At what strain along [111] under uniaxial stress is the volume per atom of TiN (rock salt) equal to 9.140 Å³, within 0.007 Å³? We answer with GFN1-xTB runs in tblite. The search is restricted to -2, -1, 0, +1 and +2 %, since no other settings can be run.

We begin at 0 % and obtain 9.175 Å³. Because stretching a crystal usually gives it more volume, a result that is too high calls for -1 % next. It gives 9.140 Å³. The result meets the target 9.140 Å³ within the tolerance, so no further run is needed.